Among 11 crystals of space group Cm, the search looks for one with a formation energy of −1.008 eV/atom (within 0.040 eV/atom). Each candidate is calculated separately with PET-MAD-S 1.6 in UPET. The search uses the mean atomic mass of each candidate, already known and given in this table.

| candidate | mean atomic mass (u) |
|---|---|
| Al2PN | 25 |
| GaInSbP | 84 |
| Al2GaCd3Sb3Te3 | 101 |
| Hf4TaNb2C7 | 83 |
| In2AsP | 84 |
| In5Ag4Sn3 | 113 |
| HfTi5CN5 | 42 |
| Ga2InAsP2 | 65 |
| GaInSbN | 80 |
| GaInSbAs | 95 |
| Al3Ga2InPN5 | 36 |

Among crystals of space group Cm, earlier results suggest that a higher mean atomic mass mostly goes with a higher formation energy. The search uses this to choose the next candidate.

The search starts with GaInSbN, whose formation energy turns out to be 0.345 eV/atom. Too high, so the next choice is Al2PN, whose mean atomic mass is lower (25 u). The result is −0.981 eV/atom. This crystal fits the search, and no further candidates are needed.